Biaxial strain in the (110) plane as a control parameter for the Fermi velocity of TiN (rock salt)

We want to find the biaxial strain in the (110) plane at which TiN (rock salt) has a Fermi velocity of 6.97 ×10⁵ m/s, to within 0.02 ×10⁵ m/s. The calculations are done with PBE in FLEUR MaX-R8.1. All structures come from a preceding relaxation carried out with PBEsol. For this question, only the settings 0, +1, +2 and +3 % are open to us in the runs.

We start at +3 % and obtain 6.82 ×10⁵ m/s.

We started at the edge of the range of settings, and the value obtained there falls short of the target. This leaves only one side open. The second step therefore takes +2 %, and the calculation returns 6.96 ×10⁵ m/s.

With this, the target of 6.97 ×10⁵ m/s is met within the tolerance, and the search stops.